# Films that contain hafnium: selection by density of states near the Fermi level

The aim was to find which of 15 films that contain hafnium had a density of states near the Fermi level of 0.44 states/eV per atom, within 0.04 states/eV per atom. The density of states near the Fermi level was calculated with PBE in GPAW 26.7.0 for one candidate at a time. For each candidate, the mean nearest-neighbour distance obtained in earlier calculations is listed in the table that follows.

```
candidate        crystal structure                     film  mean nearest-neighbour distance (Å)
Hf4InAg(100)                  C2/m                   11.6 Å                                2.992
SrSc2HfGe2(100)               I4mm                    8.5 Å                                2.821
HfGa(11-20)                WC type                    7.8 Å                                2.853
HfMoP2(010)                   Imm2                    8.6 Å                                2.478
HfWTe8(110)                   P422                   18.7 Å                                2.838
ScHf3(0001)               P6_3/mmc                    5.0 Å                                2.925
HfMoC(11-20)                  P3m1                    6.3 Å                                2.096
HfWO4(100)                   I-4m2                    4.0 Å                                1.930
HfSi(100)                     Pnma                   10.4 Å                                2.565
HfTi2NbSi4(010)                  –  10 Å, Nb at the surface                                2.506
Zr3Hf2Fe(11-20)                  –  10 Å, Fe at the surface                                2.742
Sc2Hf3Ta3(0001)                  –  10 Å, Ta at the surface                                2.886
HfTi2Si3(010)                    –  13 Å, Hf at the surface                                2.639
HfTaC2(110)                 P4/mmm                    6.8 Å                                2.224
HfTi2N3(010)                  Immm                    6.5 Å                                2.111
```

Earlier work on films that contain hafnium had shown a general tendency for a larger mean nearest-neighbour distance to accompany a higher density of states near the Fermi level, and the search followed this tendency.

The search began with Hf4InAg(100), which gave a density of states near the Fermi level of 1.28 states/eV per atom. To lower the result, a candidate with a smaller mean nearest-neighbour distance was selected, namely HfTaC2(110) (2.224 Å). It gave 0.27 states/eV per atom. A linear estimate based on the last two results gave a mean nearest-neighbour distance of about 2.353 Å. The candidate HfMoP2(010), with 2.478 Å, was closest and resulted in 0.55 states/eV per atom. After three runs, the search was closed without a result. The rule that guided it, applied to the values already obtained, called for a mean nearest-neighbour distance between 2.224 Å and 2.478 Å. No candidate that remained untried fell within these bounds, and the nearest value found was 0.55 states/eV per atom, for HfMoP2(010).